Screening films with (110) faces by electron affinity

To find which of 8 films with (110) faces reaches an electron affinity of 3.19 eV within 0.04 eV, calculations with r2SCAN+rVV10 in VASP are made candidate by candidate. All structures had first been relaxed with LDA. The band gap of each candidate is known from earlier calculations and is listed below.

| candidate | crystal structure | film | band gap (eV) |
|---|---|---|---|
| K2Se3(110) | Cmc2_1 | 17.9 Å | 1.080 |
| MgO(110) | zinc blende | 11.2 Å | 3.534 |
| In2SbAs(110) | – | 9 Å, As at the surface | 0.932 |
| InAs(110) | zinc blende | 10.7 Å | 1.028 |
| In2SbP(110) | – | 9 Å, P at the surface | 0.790 |
| TiO2(110) | I4_1/amd | 6.6 Å | 2.642 |
| InSb(110) | – | 9 Å, Sb at the surface | 0.935 |
| Pb2SeS(110) | P4/mmm | 11.9 Å | 1.254 |

Since earlier results for films with (110) faces show a larger band gap mostly going with a smaller electron affinity, the candidates are chosen accordingly.

1. Calculated first, MgO(110) gives 2.25 eV.
2. Next, because the value is too low, comes Pb2SeS(110), whose band gap of 1.254 eV is smaller. Its result is 3.18 eV.

The crystal thus meets the target within the tolerance, and the search ended.